Aim of this experiment: find the biaxial strain in the (010) plane that brings the density of ZnCdSn4O10 (Amm2) to 6.118 g/cm³ (tolerance 0.010 g/cm³). Method: PBEsol, as implemented in Quantum ESPRESSO 7.5. In this protocol, the allowed settings are fixed to -2, -1, 0, +1 and +2 %. Intermediate settings cannot be run.

The starting point is 0 %, with a result of 6.174 g/cm³.

Known from physics: stretching a crystal usually lowers its density. With the current value too high, the search moves to +1 % and obtains 6.114 g/cm³.

This lies within the tolerance around the target of 6.118 g/cm³, so the search ends after two runs.

By interpolation between the runs, the setting for exactly 6.118 g/cm³ is about +0.93 %.